The task is to find, among 15 crystals of four elements, a crystal whose longitudinal speed of sound is 7.0 km/s to within 0.2 km/s. Each candidate is calculated separately using VASP with PBEsol. For each candidate, the volume per atom from earlier calculations is listed below.

\begin{tabular}{lr}
\hline
candidate & volume per atom (Å³) \\
\hline
YNi2B2C (I4/mmm) & 10.6 \\
V2ZnCdO7 (C2) & 12.9 \\
Cs2SnBr5Cl (I4mm) & 34.5 \\
Sc2GaInSe6 (R3) & 23.6 \\
AlGa2SbP2 (P3m1) & 22.9 \\
CaMgAl4O8 (F-43m) & 10.2 \\
BeAg2SnSe4 (I-42m) & 23.8 \\
ZrPtRuSi2 (I-4m2) & 15.4 \\
AlGaAg2S4 (I-42m) & 20.8 \\
Ba2CuClO2 (R-3m) & 24.2 \\
BiSbTe2S (Pm) & 30.5 \\
AlGaInSb3 (Cm) & 30.7 \\
Hf2NbCN2 (P3m1) & 11.3 \\
Be3CdSe3S (R3m) & 18.8 \\
Mg4TeSeS2 (P3m1) & 25.9 \\
\hline
\end{tabular}

Earlier results for crystals of four elements indicate that the longitudinal speed of sound tends to be lower when the volume per atom is larger, so I chose candidates with this in mind.

1. The first calculation, for AlGa2SbP2, gives 5.4 km/s.
2. The value is too low. So the next pick is ZrPtRuSi2, whose volume per atom is smaller, at 15.4 Å³. It gives 6.0 km/s.
3. The value is below the target. I therefore chose YNi2B2C, with its smaller volume per atom of 10.6 Å³, and got 7.0 km/s.

With this result, I have found the crystal I was looking for, after three runs.